Using UPET and PET-OMAD-S+D3(BJ), a series of runs was performed on C (diamond) to locate the biaxial strain in the (001) plane at which its in-plane stress equals 11.6 GPa within 2.0 GPa. Results can be obtained at -2, -1, +1 and +2 %, but not at intermediate or further settings.

A first calculation at +2 % gives a value of 20.8 GPa. So far the value is too high. It is known that more stretching needs more tensile stress. The search therefore continues with -1 %, and the result is -11.3 GPa. Fitting a straight line to the two most recent points suggests about +1.1 %. The closest setting that can be used is +1 %, where the result is 10.4 GPa. This result is close enough to the target, within the stated tolerance, and the search ends at this point.